ScAl4BN6 (P3m1): the pressure that gives a chosen lattice parameter c

Calculations with SevenNet-l3i5 in SevenNet 0.13.0 are used to find the pressure that brings the lattice parameter c of ScAl4BN6 (P3m1) to 15.11 Å, within 0.01 Å. Calculations can be done at 0, 1.5, 3 and 4.5 GPa and at no other setting.

Starting at 0 GPa, the result is 15.19 Å. It is known that pressure usually shortens the lattice parameters. With the current value too high, the search continues at 3 GPa, which yields 15.12 Å. With this value the target of 15.11 Å is met, and no further run is needed.